This section searches for the pressure that brings the density of Pt3Sn (Cu3Au type) to 17.98 g/cm³, to within 0.03 g/cm³, using r2SCAN calculations in GPAW. For this question the available settings are 0, 2, 4, 6 and 8 GPa. No other values can be computed.

The result of the first run, at 0 GPa, is 17.83 g/cm³.

Here the value is too low, and pressure raises the density. This points to 4 GPa as the next setting, which yields 18.14 g/cm³.

A straight line through the last two runs reaches the target at about 1.9 GPa. The nearest available setting is 2 GPa, which gives 17.99 g/cm³.

The target, 17.98 g/cm³, is reached within the tolerance, so the search ends.